This search asks at which biaxial strain in the (001) plane the density of RhSi (P2_1/c) reaches 8.46 g/cm³, within 0.01 g/cm³. PET-OMAD-S calculations in UPET answer it. Runs exist only at the following settings: -2.25, -1.5, -0.75 and 0 %.

A first run at 0 % returns 8.38 g/cm³.

The current value is too low, and stretching a crystal usually lowers its density. The search therefore continues with -1.5 %, where it finds 8.44 g/cm³.

The last two runs, joined by a straight line, point to about -2.00 %. The closest available setting, -2.25 %, gives 8.47 g/cm³.

With this result inside the tolerance, the search is complete.